This memo records a search for the biaxial strain in the (0001) plane at which NaScO2 (R-3m) has a density of 3.399 g/cm³, within 0.010 g/cm³, using CHGNet 0.3.0 in the chgnet package. Only the settings -1.5, 0, +1.5 and +3 % can be run.

The first run, at −1.5 %, gives 3.548 g/cm³. Stretching a crystal usually lowers its density. With the value too high, this points to +1.5 % as the next setting. Result: 3.399 g/cm³. This satisfies the tolerance, so no further runs are needed. Total: two runs.